We want the biaxial strain in the (100) plane that brings the density of states near the Fermi level of Ti2PdPtSi4 (Pm) to 0.417 states/eV per atom. A deviation of up to 0.007 states/eV per atom is accepted. The runs use PBE, in GPAW. Runs are only possible at -3.6, -2.4, -1.2 and 0 %.

A first calculation at -3.6 % gives 0.496 states/eV per atom. Starting at an extreme setting gave a value that was too high. Only one direction is now open. The next run uses -1.2 % and returns 0.415 states/eV per atom. That lies within the tolerance. The search is complete after two runs. An interpolation between the runs puts the exact value of 0.417 states/eV per atom at roughly -1.26 %.